**Density of GeSn5C4 (R3m) as a function of pressure**

The pressure is sought at which GeSn5C4 (R3m) has a density of 7.18 g/cm³, with a tolerance of 0.03 g/cm³. Calculations with PBEsol in VASP decide the question. The set of permitted settings is restricted to 0, 2.5, 5 and 10 GPa.

The search begins at 0 GPa, where the value obtained is 6.55 g/cm³. The setting 2.5 GPa is chosen next, since the value so far is too low and pressure raises the density. The calculation at 2.5 GPa gives 6.78 g/cm³. Assuming a straight line through the last two results, the target lies near 6.8 GPa. The run is made at the closest available setting, 5 GPa, and gives 6.92 g/cm³. A straight line through the two most recent runs puts the target at roughly 9.6 GPa. The next run uses 10 GPa, the closest possible setting, and yields 7.18 g/cm³. The tolerance is met, and no further runs are needed. The search took four runs.